Dependence of the volume per atom of FeNiPd2 (P2/m) on pressure

At which pressure does FeNiPd2 (P2/m) attain a volume per atom of 12.7 Å³, within 0.1 Å³? The question was addressed by a series of EAM calculations in LAMMPS. The runs are restricted to the settings 0, 4, 8 and 12 GPa.

The first run, at 0 GPa, gave 13.2 Å³.

It is known that pressure lowers the volume per atom. Because the current value is too high, 8 GPa was chosen next, and it yielded 12.7 Å³. With this result inside the tolerance, the search was concluded after two runs.